Goal: a band gap of 4.58 eV for AlGaO3 (R-3), within 0.05 eV, by adjusting the thickness of a film with (0001) faces. Calculations: HSE06@PBE, GPAW 26.7.0. Before these calculations, the structures had been relaxed with PBEsol. The only settings available for runs are 4.4, 8.8, 13.3 and 17.7 Å.

I started at 17.7 Å, which gives 5.60 eV. The next run uses 13.3 Å and gives 5.57 eV. I chose it because the first run, made at the extreme setting, gave a result that was too high, so only settings on one side were left.

That step went the right way but not far enough, so I went further, to 8.8 Å. It gives 5.52 eV. Still short of the target in the same direction. At 4.4 Å the result is 4.56 eV. That is within the tolerance, so the search ends here.